# Which of the crystals that contain tellurium meets a target density

Among 15 crystals that contain tellurium, one with a density of 6.780 g/cm³, within 0.100 g/cm³, is sought. Each candidate gets a separate r2SCAN+SOC calculation in the unnamed code.

For guidance, the mean atomic mass of each candidate is given here.

| candidate | mean atomic mass (u) |
|---|---|
| Cu2SnTe3 (Imm2) | 105 |
| ZnTe (zinc blende) | 96 |
| FeTe2 (Pnnm) | 104 |
| HgGeTeS (P4/mmm) | 108 |
| InAuTe2 (R-3m) | 142 |
| TlAgTe (Pnma) | 147 |
| CdAg2SnTe4 (I-42m) | 120 |
| Zn2TeS (P3m1) | 73 |
| CdHgTeS (P3m1) | 118 |
| HgZnTe2 (P-4m2) | 130 |
| Zn3HgTe4 (P-43m) | 113 |
| AgInTe2 (R-3m) | 119 |
| CdTe (wurtzite) | 120 |
| CaZnTe2 (P-31m) | 90 |
| SnTe (rock salt) | 123 |

Among crystals that contain tellurium, earlier results link a higher mean atomic mass to a higher density in most cases. The search uses this.

1. The first run, on ZnTe, yields 5.605 g/cm³.
2. A higher mean atomic mass should raise the result, so Zn3HgTe4 (113 u) follows and gives 6.254 g/cm³.
3. The last two results, joined by a straight line, place the target at a mean atomic mass of about 127 u. HgZnTe2, at 130 u, is nearest and gives 6.829 g/cm³.

This is the crystal the search was looking for.